## Setting the volume per atom of LuFeNiO4 (R3m) by biaxial strain in the (0001) plane

For LuFeNiO4 (R3m), which biaxial strain in the (0001) plane gives a volume per atom of 12.07 Å³ within 0.02 Å³? Calculations with PBE in VASP answer this. The run grid is fixed at 0, +1.2, +2.4 and +3.6 %. Points between these settings cannot be run.

Start at 0 %. Result: 11.81 Å³. The value so far is too low. Since stretching a crystal usually gives it more volume, the next setting is +1.2 %. It gives 11.94 Å³.

A straight line through the last two runs reaches the target at about +2.4 %. The nearest available setting is +2.4 %. It gives 12.07 Å³. The result is close enough to 12.07 Å³. The search ends here, after three runs.

For reference, each run is listed below in sequence.

```
strain (%),volume per atom (Å³)
0,11.81
1.2,11.94
2.4,12.07
```